At which share of Cl replaced by Se does the gap between filled and empty levels of BeCl2 (Ibam) reach 1.328 eV, within 0.050 eV? This is answered by calculations with r2SCAN+D3(BJ) in VASP 6.6.1. Within this protocol, a run can be made at each of 0, 5, 12.5 and 25 %, and at no setting outside this list.

The first run, at 12.5 %, gives 1.435 eV. A second run at 0 % is needed, as the value is too high and one point alone cannot show which way to go. It yields 7.076 eV. The value moved away from the target. We therefore go to the other side, to 25 %, and obtain 1.315 eV. That is within the tolerance, and no further run is needed.